One at a time, 15 crystals of space group R-3m are calculated with PBEsol in the unnamed plane-wave code until one shows an elastic constant C33 of 295.0 GPa, within 20.0 GPa.

Values of the volume per atom for all candidates are available from earlier calculations and appear below.

```
candidate,volume per atom (Å³)
MgAl,19.114
GaAgO2,11.910
Al4InN5,9.128
Ti3Nb2N5,9.782
Ta2Al3Pt,15.302
SrSi2,24.251
RbBiO2,18.273
Ti3Co4Ag,12.614
Ga4C3,12.251
Sc3S2,18.875
Y2C,22.306
Al2AsP,16.974
Zr3NbC2N2,11.816
TiNbAl2Ru4,14.021
Ta2BP,13.856
```

For crystals of space group R-3m, earlier results indicate that the elastic constant C33 is mostly lower where the volume per atom is larger. The search uses this as a guide.

To begin with, Al2AsP is calculated and yields 150.3 GPa.

The value falls short, so the choice falls on a smaller volume per atom: Ti3Co4Ag (12.614 Å³) yields 287.8 GPa.

After two runs, Ti3Co4Ag gives 287.8 GPa and meets the target.